### Volume per atom across crystals that contain titanium: locating a target value

The question is which of 12 crystals that contain titanium has a volume per atom of 10.3 Å³, within 0.4 Å³. The volume per atom is calculated with LDA in SIESTA 5.4.2, one candidate at a time. The mean atomic mass of each candidate is already known and listed below.

```
candidate  structure  mean atomic mass (u)
TiB             Cmcm                    29
TiPtSe4         P2/m                    93
TiMoS4          P2/m                    45
Ti3W            P2/m                    82
Ti2TeS3         P3m1                    53
Ti5Al6Rh      P4/mmm                    42
Ti2In         I4/mmm                    70
TiCoSi          Pnma                    45
TiSb       NiAs type                    85
TiO2          rutile                    27
TiSeS            R3m                    53
HfTiSe4           Pc                    90
```

Among crystals that contain titanium, a higher mean atomic mass mostly goes with a larger volume per atom, according to earlier results. The search uses this trend to pick the next candidate.

The first candidate is TiCoSi, with a volume per atom of 12.4 Å³.

Since the result exceeds the target, the next choice is TiB, whose mean atomic mass of 29 u is lower. It yields 10.2 Å³.

This crystal meets the target of 10.3 Å³, so the search ends after two runs.